This page records a search for the thickness of a film with (110) faces that brings the ionisation energy of Li3Sb (Fm-3m) to 4.097 eV (tolerance 0.008 eV), using optB88-vdW as implemented in CP2K. Structural relaxation was carried out beforehand with PBE, and the resulting structures were used without further change. Calculations are available only at 4.6, 9.3, 13.9 and 18.5 Å.

Starting at 13.9 Å, the calculation returns 4.071 eV.

A second run at 18.5 Å is needed to find the direction, since the value so far is too low. It returns 4.092 eV. The result is within the tolerance, so no further runs are needed. The search required two runs in total.